### Determination of the pressure at which Ti4Al2CN (P-3m1) reaches a specified density

At which pressure does the density of Ti4Al2CN (P-3m1) come to 4.314 g/cm³, to within 0.010 g/cm³? Calculations with PBEsol in VASP 6.6.1 are used to answer this. Calculations are available only at the following settings: 0, 2.5, 5, 7.5 and 10 GPa.

The initial setting is 0 GPa, and the corresponding result is 4.251 g/cm³. So far the result is too low. It is known that pressure raises the density. The search therefore moves to 2.5 GPa, which yields 4.319 g/cm³.

With this result inside the tolerance, the search is complete after two runs. If the runs are interpolated, a value of precisely 4.314 g/cm³ corresponds to a setting of approximately 2.32 GPa.